Out of 13 crystals that contain platinum, which one comes to a maximum zone-centre phonon frequency without LO shift of 203 cm⁻¹, within 7 cm⁻¹? We check the candidates one after another with PET-OMat-S in UPET. The mean nearest-neighbour distance of every candidate is known from previous calculations. Here they are:

| candidate | mean nearest-neighbour distance (Å) |
|---|---|
| AlNi6Pt (P4/mmm) | 2.5199 |
| ZrPtGe (half-Heusler) | 2.6865 |
| GaIn5Pt3 (I-4m2) | 2.7576 |
| ErPt4Re (F-43m) | 2.7957 |
| FeNi3Pt4 (P-4m2) | 2.6398 |
| MnGaPt2 (Heusler) | 2.6927 |
| Ni3Pt3Si2 (Pmmm) | 2.5883 |
| NiCu2PtSi4 (Pm) | 2.3625 |
| CuPtIrRu (P4mm) | 2.6603 |
| NiPtRu6Si4 (Pm) | 2.4503 |
| Cu8Pt (I4/mmm) | 2.5411 |
| HfCoPtSi2 (Cmme) | 2.4121 |
| NiPdPt2Ge4 (Pm) | 2.4715 |

Earlier results for crystals that contain platinum offer a useful guide: those with a larger mean nearest-neighbour distance mostly have a lower maximum zone-centre phonon frequency without LO shift.

CuPtIrRu goes first, and its maximum zone-centre phonon frequency without LO shift comes out at 233 cm⁻¹. That is too high, so the next pick has a larger mean nearest-neighbour distance: MnGaPt2, at 2.6927 Å. It gives 200 cm⁻¹. That settles it: this crystal is the one we were after.